This section seeks the strain along [010] under uniaxial stress that brings the volume per atom of TiMo (Cmmm) to 15.897 Å³ within 0.005 Å³, using a series of PBE calculations in CP2K 2026.2. The set of settings at which calculations were possible is limited to -2.4, -1.6, -0.8 and 0 %.

The search begins at 0 %, where the value obtained is 15.963 Å³. At this stage the result is too high. It is known that stretching a crystal usually gives it more volume, and the search therefore moves to -1.6 %. This setting gives 15.900 Å³. The target is thus reached within the tolerance, and the search ends here.